Finding the biaxial strain in the (0001) plane that gives AlInO3 (P6_3/mmc) a chosen band gap

The goal is a band gap of 2.315 eV for AlInO3 (P6_3/mmc), with a tolerance of 0.010 eV. We vary the biaxial strain in the (0001) plane and calculate each case with PBE+D3(BJ) in Quantum ESPRESSO. A different method, PBEsol, was used to relax the structures first. Not every setting can be computed. The runs are limited to -0.5, 0, +0.5 and +1 %.

We start at -0.5 %. The result is 2.438 eV. The first setting tried was the outermost one available. The value it produced was too high. Only one direction is left open. The next run uses +0.5 % and returns 2.341 eV.

Drawing a straight line through the last two results, we expect the target near +0.77 %. We run at +1 %, the closest setting available, and obtain 2.292 eV. No available setting meets the target. Between the neighbours +0.5 % and +1 % the result crosses 2.315 eV, but both miss it by more than the tolerance. The nearer one is +1 %, which gives 2.292 eV. Drawing a straight line between them, we would expect the target at about +0.77 %.

All runs mentioned above are shown in the table below. Their order follows the order of the work.

\begin{tabular}{lr}
\hline
strain (\%) & band gap (eV) \\
\hline
-0.5 & 2.438 \\
0.5 & 2.341 \\
1 & 2.292 \\
\hline
\end{tabular}